At which shear strain between [100] and [010] does GaAl3N4 (Pm) have a minimum direct gap of 3.48 eV? Tolerance 0.01 eV. Runs use PBEsol in the unnamed code. Settings are limited to 0, +1.2, +2.4 and +3.6 %. Other values cannot be run.

First calculation at +1.2 % gives 3.45 eV.

Too low. Probe at +3.6 % to find the direction. It gives 3.37 eV.

By a straight line through the last two points, the target lies at about +0.3 %. The run at 0 %, the closest setting available, gives 3.48 eV.

That is within the tolerance. We stop here.